Runs with GLLB-SC in GPAW determine at which biaxial strain in the (10-10) plane the band gap of SiGe (P-6m2) comes to 0.39 eV, within 0.01 eV. Before these calculations, each structure was relaxed with r2SCAN. The available settings are limited to -1.5, -1, -0.5 and 0 %.

At 0 % the result is 0.64 eV. The result of the first run, made at an end of the range, is too high. Only settings on one side are left, and -0.5 % comes next, giving 0.61 eV. The change was in the right direction but insufficient, so -1 % is next: 0.51 eV. Taking the last two runs as a straight line, the target falls at about -1.60 %. The closest setting available, -1.5 %, yields 0.39 eV. This is within the tolerance. The search is complete after four runs.